The aim is to find the share of N replaced by P at which the density of AlN (wurtzite) reaches 2.34 g/cm³, within 0.04 g/cm³. Calculations with PBEsol in SIESTA 5.4.2 answer this. The set of possible settings was limited to 0, 16.7, 66.7, 83.3 and 100 %.

The first run, at 83.3 %, gives 2.47 g/cm³. The value exceeds the target. A second run at 16.7 % is needed to find the direction. It yields 3.08 g/cm³.

A straight line through the last two runs reaches the target at about 97 %. The nearest available setting is 100 %. It gives 2.33 g/cm³. This is close enough to the target value of 2.34 g/cm³. The search therefore ends.